Searching films with (11-20) faces that contain arsenic for a target surface energy

Which of 13 films with (11-20) faces that contain arsenic has a surface energy of 0.72 J/m², within 0.02 J/m²? You calculate the surface energy for one candidate at a time with PET-OMat-S+D3(BJ) in UPET 0.3.1.

The following table shows, for each candidate, the mean nearest-neighbour distance that earlier calculations report.

| candidate | crystal structure | film | mean nearest-neighbour distance (Å) |
|---|---|---|---|
| Ga2In3As5(11-20) | R3m | 4.2 Å | 2.508 |
| Al3In2AsP4(11-20) | R3m | 6.0 Å | 2.389 |
| In2SbAs(11-20) | P3m1 | 4.4 Å | 2.672 |
| Ga2AsP(11-20) | R3m | 8.0 Å | 2.373 |
| Ga2In3Sb2As3(11-20) | R3m | 8.6 Å | 2.596 |
| SrAgAs(11-20) | P6_3/mmc | 4.4 Å | 2.773 |
| In2AsP(11-20) | R3m | 4.3 Å | 2.544 |
| Ga4InSbAs4(11-20) | R3m | 6.2 Å | 2.502 |
| In3As2P(11-20) | P3m1 | 4.3 Å | 2.569 |
| GaInBiAs(11-20) | R3m | 4.5 Å | 2.570 |
| GaInAs2(11-20) | R3m | 4.2 Å | 2.479 |
| Al2AsP(11-20) | R3m | 7.9 Å | 2.361 |
| In4AsP2N(11-20) | R3m | 6.1 Å | 2.405 |

Earlier results for films with (11-20) faces that contain arsenic show that a larger mean nearest-neighbour distance mostly goes with a lower surface energy. We use this to choose the next candidate. Ga2In3Sb2As3(11-20) comes first, with a surface energy of 0.58 J/m². Too low, so you choose Ga2In3As5(11-20), whose mean nearest-neighbour distance is smaller at 2.508 Å. The calculation gives 0.58 J/m². The value is too low. Next is In4AsP2N(11-20), whose mean nearest-neighbour distance of 2.405 Å is smaller, and the result is 0.72 J/m². The value is close enough to 0.72 J/m², so this crystal is the answer.